We look for the share of Si replaced by Hf at which SiO2 (rutile) has a refractive index of 2.19, within 0.01, using PBEsol in the unnamed plane-wave code. Runs are possible only at the following settings: 0, 25, 50, 75 and 100 %.

At 75 %, the first result is 2.17. We are below the target and cannot yet tell which way to move, so we run at 100 %. The result is 2.19. This meets the target of 2.19 within the tolerance, so no further runs are needed. In total the search took two runs.